Search for a target density in a set of crystals of space group Cm

Among 10 crystals of space group Cm, a crystal with a density of 6.39 g/cm³, within 0.30 g/cm³, is sought. The candidates are calculated individually with r2SCAN in VASP 6.6.1. Each candidate is listed below together with its known mean atomic mass.

| candidate | mean atomic mass (u) |
|---|---|
| B6AsP5 | 24.55 |
| AlGa4AsP4 | 50.47 |
| Hf3W3C5 | 104.28 |
| ZrSi3Ge4 | 58.25 |
| Hf3Nb4C3N4 | 71.37 |
| Hg5Te3Se2 | 154.37 |
| Y3AlN4 | 43.72 |
| AlIn5P6 | 65.58 |
| Si3SnC2 | 37.83 |
| Hf3VO8 | 59.53 |

For crystals of space group Cm, previous results indicate that the density is mostly higher where the mean atomic mass is higher. The choice of candidates is guided accordingly.

1. For the first candidate, Si3SnC2, the density comes out as 3.92 g/cm³.
2. Being too low, the last result points to a higher mean atomic mass. Hf3VO8, with 59.53 u, is calculated next and gives 7.23 g/cm³.
3. Drawing a straight line through the last two points gives a mean atomic mass of approximately 54.02 u. Among the candidates not yet calculated, AlGa4AsP4 (50.47 u) is nearest, and it gives 4.04 g/cm³.
4. The straight line through the two most recent results reaches the target near a mean atomic mass of 57.14 u. ZrSi3Ge4, with 58.25 u, is the closest candidate left. Its result is 5.17 g/cm³.

The search is concluded without success. On the evidence so far, and following the rule that directed the search, a mean atomic mass between 58.25 u and 59.53 u would be required. No candidate yet untried lies in that interval. The result nearest to it was 7.23 g/cm³, obtained for Hf3VO8.